Here the question is which of 11 crystals that contain titanium has a formation energy of 0.546 eV/atom, within 0.100 eV/atom. To answer it, I calculate the formation energy with PBEsol in the unnamed code, one crystal at a time. I start from the volume per atom of each candidate, known from earlier calculations:

| candidate | volume per atom (Å³) |
|---|---|
| ZrHfTi3MoN6 (Cm) | 10.20 |
| TiNb2Re (P2/m) | 16.19 |
| TiCu (P3m1) | 14.12 |
| Ti2VWO8 (Cmmm) | 10.49 |
| TiNi4PbO8 (F-43m) | 10.83 |
| TiTa3C2 (P3m1) | 13.39 |
| HfTiSn2O6 (Pmm2) | 13.35 |
| Zr4TiO10 (Immm) | 10.49 |
| Zr3TiN4 (Cmmm) | 11.21 |
| Li4Ti3Nb (Im-3m) | 15.13 |
| TiTaN (P4/nmm) | 12.42 |

Earlier results for crystals that contain titanium show that those with a larger volume per atom mostly have a higher formation energy. I use this to guide my choice.

For TiTa3C2, the first crystal I calculate, the result is -0.656 eV/atom. Too low, so the next candidate should have a larger volume per atom. I pick Li4Ti3Nb, with 15.13 Å³, which gives 0.567 eV/atom. That matches the target of 0.546 eV/atom, and I stop after two runs.